Searching crystals that contain iridium for one with the wanted elastic constant C44

I went looking among 10 crystals that contain iridium for one with an elastic constant C44 of 78 GPa (tolerance 3 GPa), running SIESTA with LDA on one candidate after another.

Here is the formation energy for each candidate, taken from earlier calculations:

```
candidate	structure	formation energy (eV/atom)
Hf4CoIr3Sb4	P-43m	-0.8282
NbIr	P4/mmm	-0.5539
PdIr3	Cu3Au type	0.1806
VIrSi	half-Heusler	-0.6046
Al2Ir	antifluorite	-0.6901
IrO2	rutile	-1.2717
Sr2TiIrO6	P4/mmm	-2.9391
Zr4CoIr3Sb4	P-43m	-0.8659
ZnIr	CsCl type	-0.1788
LiGa2Ir	Heusler	-0.5186
```

The choice was guided by earlier results on crystals that contain iridium: those with a higher formation energy mostly also have a higher elastic constant C44.

The first candidate was Hf4CoIr3Sb4. Its elastic constant C44 is 85 GPa. The result exceeded the target, and a candidate with a lower formation energy was chosen, Zr4CoIr3Sb4 at -0.8659 eV/atom. This gave 79 GPa. That makes this the crystal I was after, matching 78 GPa closely enough.